We want a crystal with a minimum direct gap of 3.0 eV, within 0.1 eV, from a list of 10 crystals of space group Cc that contain sulfur. Method: r2SCAN, program: unnamed code, one candidate per run.

Below is the formation energy per candidate, as found in earlier calculations.

| candidate | formation energy (eV/atom) |
|---|---|
| Ca2MgS3 | -1.977 |
| Cu2GeS3 | -0.430 |
| AgHgAsS3 | -0.215 |
| Al2TeSeS | -0.966 |
| MgAg2SnTe3S | -0.443 |
| Ga2TeSeS | -0.668 |
| Sb2TeSeS | -0.180 |
| CdAg2SnTe3S | -0.303 |
| Ag2GeS3 | -0.314 |
| Li2GeS3 | -1.049 |

In earlier results for crystals of space group Cc that contain sulfur, those with a higher formation energy mostly showed a smaller minimum direct gap. So we lean on the formation energy when choosing.

Starting with MgAg2SnTe3S: 0.4 eV. Too low, so we chose Ca2MgS3, with a lower formation energy of -1.977 eV/atom. It gives 4.1 eV. The last result is above the target, so the search moves to a higher formation energy. Li2GeS3, with -1.049 eV/atom, gives 3.0 eV. This one fits 3.0 eV within the tolerance, so the search ends here after three runs.